Aim of this experiment: find the biaxial strain in the (001) plane that brings the maximum zone-centre phonon frequency without LO shift of ZnPt (P4/mmm) to 195 cm⁻¹ (tolerance 1 cm⁻¹). Method: PET-OMat-S, as implemented in UPET 0.3.1. Each run must use one of the settings -2, -1, 0, +1 and +2 %. Other settings are not available.

Run 1 is made at 0 %. Result: 189 cm⁻¹. This is too low, and one point alone does not tell us which way to move. The second run, at +2 %, gives 182 cm⁻¹. From a linear estimate through the two most recent runs, the target should lie at about -1.7 %. The next run is at -2 %, the nearest available setting, and gives 195 cm⁻¹. This lies within the tolerance around the target of 195 cm⁻¹, so the search ends after three runs.